Using PBEsol in Quantum ESPRESSO 7.5, I searched for the biaxial strain in the (0001) plane at which Li2TaNbO6 (R3) has a band gap of 3.47 eV, within 0.01 eV. As for the grid, it covers -2, -1, 0, +1 and +2 % and nothing in between, since no other settings could be run.

Starting at 0 %, the result is 3.50 eV.

Since the value is too high and a single point gives no direction, I tried +1 % next, which gives 3.47 eV. That is within tolerance of the target, so the search stops here.